**Finding the biaxial strain in the (001) plane that gives a target density for Hf2NiPtSi4 (Pm)**

The aim is the biaxial strain in the (001) plane at which Hf2NiPtSi4 (Pm) has a density of 10.36 g/cm³ (tolerance 0.01 g/cm³). Runs were done with PBEsol in GPAW 26.7.0. The setting can only take the values -1.5, -0.75, 0, +0.75 and +1.5 %.

A first run at 0 % yields 10.25 g/cm³. Current result: too low. Stretching a crystal usually lowers its density, so the correction points one way, and -1.5 % is the next run. It gives 10.36 g/cm³. This meets the target within the tolerance. Total: two runs.